For MnCd4S5 (R3m), the biaxial strain in the (0001) plane that gives a mean nearest-neighbour distance of 2.431 Å within 0.001 Å is determined with LDA, using VASP. Only the settings -3, -2, -1 and 0 % are available for runs.

A first run is made at -1 % and gives 2.445 Å. Because stretching a crystal usually moves its atoms apart, and the value so far is too high, the search was moved to -2 %. A value of 2.437 Å was found. A straight-line estimate through the last two points gives about -2.7 %. The nearest available setting is -3 %, and it yields 2.430 Å. The result is close enough to 2.431 Å, so the search is ended. In total, three runs were made.